Here, PET-OMat-S calculations in UPET locate the biaxial strain in the (11-20) plane that gives Zr5HfN6 (P-6m2) an in-plane stress of 10.949 GPa to within 1.000 GPa. Runs are possible at -2.4, -1.2, +1.2 and +2.4 % only.

At −2.4 %, the first calculation gives −13.105 GPa. The value so far is too low. Since more stretching needs more tensile stress, the search moves to +1.2 %, which gives 5.623 GPa. A straight line through the two latest results meets the target near +2.2 %. The closest available setting is +2.4 %, which gives 10.750 GPa. With this result inside the tolerance, the search concludes after three runs.